We look for a crystal with an elastic constant C13 of 51 GPa, allowing 3 GPa, among 13 crystals of space group I4/mcm. One candidate at a time is calculated with PET-MAD-S 1.6 in UPET. Previous calculations provide the formation energy of each candidate. They are listed in the table below.

| candidate | formation energy (eV/atom) |
|---|---|
| Th2Ag | -0.187 |
| Th2Al | -0.326 |
| Th2Sn | -0.541 |
| Th2Zn | -0.247 |
| RuGe2 | -0.095 |
| Al5Pd | -0.334 |
| RuSn2 | -0.087 |
| Hf2Rh | -0.615 |
| KHBr2 | -1.236 |
| KHCl2 | -1.434 |
| Al5Pt | -0.473 |
| NaGaTe2 | -0.738 |
| GaHgTe2 | -0.168 |

Earlier data on crystals of space group I4/mcm show a tendency that helps here. Those with a higher formation energy mostly also have a higher elastic constant C13, and the next candidate is chosen accordingly. First calculated is Al5Pt, and the result is 71 GPa. The value is too high. A lower formation energy should help, so NaGaTe2 (-0.738 eV/atom) is next. Its result is 10 GPa. Joining the last two results by a straight line, the target falls at a formation energy of roughly -0.560 eV/atom. Among those left, Th2Sn with -0.541 eV/atom is nearest, and its result is 51 GPa. That is within the tolerance of the target, and this crystal is the one we wanted.